The goal is a bulk modulus of 72.1 GPa for Ga2CuPSe2 (I-4m2), within 0.5 GPa. We look for the share of Se replaced by S that gives it. The runs use PET-OMAD-S in UPET. The catch is that runs exist for 0, 25, 50, 75 and 100 % and for nothing in between.

We start at 75 %. The result is 78.9 GPa. The result is too high. We need a second point to see the trend. At 100 % we get 81.3 GPa. A linear estimate from the last two points puts the target near 4 %. We run at 0 %, the closest available setting. That gives 71.9 GPa. That result falls inside the tolerance. The search ends here, with three runs in total.